I searched 11 crystals of three elements for a mean nearest-neighbour distance of 2.269 Å, with a tolerance of 0.030 Å, calculating one candidate at a time with PBE in CP2K 2026.2.

For each candidate I already had the mean atomic mass, shown in this table.

```
candidate  structure  mean atomic mass (u)
SnSiO4        P2_1/c                 35.13
In2BAs3         P3m1                 77.54
NbCo2Cu       P4/mmm                 68.58
Al2InSb3        Imm2                 89.01
La2PdO4         Cmce                 64.03
GeSnSe2           Pm                 87.32
Al2BAs3        I-4m2                 48.26
MgSc2O4       I4/mmm                 25.46
AlFe3Si        Pm-3m                 44.52
SiGe5Sn2        P3m1                 78.58
Li3AgSe2        R-3m                 47.77
```

Earlier results for crystals of three elements suggest that the mean nearest-neighbour distance is mostly larger when the mean atomic mass is higher. That guided my choice.

1. First I calculated Al2BAs3 and got 2.323 Å.
2. With the value too high, the next candidate is AlFe3Si, with a lower mean atomic mass (44.52 u). It yields 2.272 Å.

So this crystal is the answer, after two runs.